We search 12 crystals of space group P-3m1 for a volume per atom of 12.7 Å³, allowing 0.4 Å³. One candidate at a time is calculated with SevenNet-l3i5 in SevenNet.

The following table gives the known mean atomic mass for every candidate.

```
candidate,mean atomic mass (u)
TaV2N3,54.1
Cs4NbPtF12,58.2
Y2O3,45.2
Ba3ZrSn2O9,59.0
Sr4Nb2O9,45.4
LaAl2Ge2,67.6
TlPt2S3,115.1
MnPd9Pt2,116.9
Cs4PtIrF12,63.7
HfTi2Pb3O9,69.3
LaZn2Al2,64.7
Ca3ZrTi2O9,30.1
```

Earlier results for crystals of space group P-3m1 show that those with a higher mean atomic mass mostly have a larger volume per atom. This guides the choice of the next candidate.

For the first candidate, MnPd9Pt2, the result is 15.3 Å³. The result is too high. With a lower mean atomic mass of 115.1 u, TlPt2S3 is next and gives 23.2 Å³. The result for TlPt2S3 moved away from the target, against the rule of thumb. So the mean atomic mass is not all that counts, and the search goes on. Being too high, this value points to a crystal with a lower mean atomic mass. Ba3ZrSn2O9, with 59.0 u, is calculated next and gives 14.9 Å³. Joining the last two results by a straight line gives a mean atomic mass of about 44.1 u. Among those left, Y2O3, at 45.2 u, is nearest. Its result is 13.9 Å³. Too high, so we move to a lower mean atomic mass. For Ca3ZrTi2O9, with 30.1 u, the result is 12.8 Å³. Its value matches the target of 12.7 Å³ within the tolerance, so this is the crystal we were looking for.